### Finding a crystal with a set density of states near the Fermi level among crystals that contain tantalum

Target: a density of states near the Fermi level of 0.27 states/eV per atom, with a tolerance of 0.02 states/eV per atom. Candidates: 11 crystals that contain tantalum. Each is calculated in turn with PBE in CP2K 2026.2.

We start from the mean nearest-neighbour distance of each candidate, known from earlier calculations:

<table>
<tr><th>candidate</th><th>mean nearest-neighbour distance (Å)</th></tr>
<tr><td>Ta2Si3Ge (F222)</td><td>2.546</td></tr>
<tr><td>TiTa2WSi4 (Pmm2)</td><td>2.625</td></tr>
<tr><td>TaSnS8 (P422)</td><td>2.238</td></tr>
<tr><td>TaCo6Mo (P4/mmm)</td><td>2.525</td></tr>
<tr><td>Ta2Nb2WB5 (R-3m)</td><td>2.281</td></tr>
<tr><td>TaAg (Cmmm)</td><td>2.758</td></tr>
<tr><td>TaWO4 (Cmmm)</td><td>2.000</td></tr>
<tr><td>TaBiS2 (R-3m)</td><td>2.716</td></tr>
<tr><td>Ta2S5 (Cmmm)</td><td>2.383</td></tr>
<tr><td>TaWN2 (Imm2)</td><td>2.196</td></tr>
<tr><td>Ba2TaSnO6 (P4/mmm)</td><td>2.231</td></tr>
</table>

The choice is guided by earlier results for crystals that contain tantalum, where a larger mean nearest-neighbour distance mostly went along with a higher density of states near the Fermi level. For TaSnS8, the first crystal calculated, the density of states near the Fermi level is 0.22 states/eV per atom. Because the result is too low, Ta2Nb2WB5 is calculated next. Its mean nearest-neighbour distance of 2.281 Å is larger, and it yields 0.26 states/eV per atom. That matches the target within the tolerance. This crystal is the one we were looking for.